Which share of S replaced by Te gives the volume per atom we want for Cd6SeS5 (Cm)

The question for this entry: at which share of S replaced by Te does the volume per atom of Cd6SeS5 (Cm) reach 32.636 Å³, within 0.400 Å³? We answer it with r2SCAN calculations in VASP 6.6.1. The setup allows runs at 0, 20, 60, 80 and 100 % and at nothing in between.

A first calculation at 0 % yields 26.021 Å³.

The first run sat at one end of the available range and came out too low, so only settings on one side remain. The next run uses 60 % and gives 30.646 Å³.

From the last two runs, a straight line predicts the target at roughly 86 %. The nearest setting on offer is 80 %. It yields 32.367 Å³.

That is close enough to 32.636 Å³ to count, so the search ends after three runs.

For reference, here are all the runs from this entry, in the order they were done.

| share replaced (%) | volume per atom (Å³) |
|---|---|
| 0 | 26.021 |
| 60 | 30.646 |
| 80 | 32.367 |